We look for the biaxial strain in the (001) plane at which BaCaMg4As4 (P2/m) has a mean nearest-neighbour distance of 2.7283 Å. A deviation of up to 0.0010 Å is accepted. The calculations use PET-OMAD-S in UPET. Runs can be carried out at -2.4, -1.6, -0.8 and 0 % and at no other settings.

The first run is at 0 %. It gives 2.7548 Å.

The last value was too high. It is known that stretching a crystal usually moves its atoms apart. We therefore try −1.6 %. With this setting the result is 2.7384 Å.

Drawing a straight line through the last two results gives about −2.59 % for the target. The nearest setting available is −2.4 %. It yields 2.7282 Å.

The result lies within the tolerance. The search took three runs in total.